### Crystals that contain selenium screened for a target volume per atom

Target: volume per atom of 20.9 Å³, within 0.6 Å³, among 13 crystals that contain selenium. Method PBEsol, program VASP, one candidate per run.

Already available for all candidates is the mean atomic mass:

| candidate | mean atomic mass (u) |
|---|---|
| Be4TeSe3 (P-43m) | 50.1 |
| Zn2SeS (Cm) | 60.4 |
| Zn3Cd4Te6Se (Cm) | 106.5 |
| HfNb3Se8 (Cmmm) | 90.7 |
| Mg2ZnTeSe2 (Immm) | 66.6 |
| Pb4Te2SeS (R3m) | 149.4 |
| SnSe2 (Fdd2) | 92.2 |
| Ge6TeSe5 (Cm) | 79.9 |
| MgPb2Se2S (P3m1) | 104.8 |
| CdHgPbTe2Se (Cm) | 142.4 |
| LiFeSe2 (P6_3mc) | 55.2 |
| YAuSe2 (P3m1) | 111.0 |
| K7NaSe4 (P-43m) | 51.0 |

Previous results show that, for crystals that contain selenium, the mean atomic masses and volumes per atom mostly rise together: a higher mean atomic mass goes with a larger volume per atom. The choice was made accordingly. The first candidate is Ge6TeSe5. Its volume per atom comes out as 22.7 Å³. Above target, hence a candidate with a lower mean atomic mass: Mg2ZnTeSe2 (mean atomic mass 66.6 u) gives 21.3 Å³. With this result the search ends, since this crystal is the one being looked for.